# Finding the biaxial strain in the (100) plane that gives YAl4GaN6 (Cm) a chosen band gap

For YAl4GaN6 (Cm), the band gap should reach 2.44 eV, within 0.02 eV. The biaxial strain in the (100) plane needed is found with PBE in CP2K. These calculations use structures previously relaxed with PBEsol. The choice is limited to 0, +1.5, +3 and +4.5 %, since runs are possible only there.

At +4.5 %, the first run gives 2.33 eV.

Too low at the end of the range: the first run leaves only one side to search. Running +3 % next gives 2.45 eV.

The result is within the tolerance, and no further run is needed.

Between the runs, exactly 2.44 eV corresponds to about +3.13 %.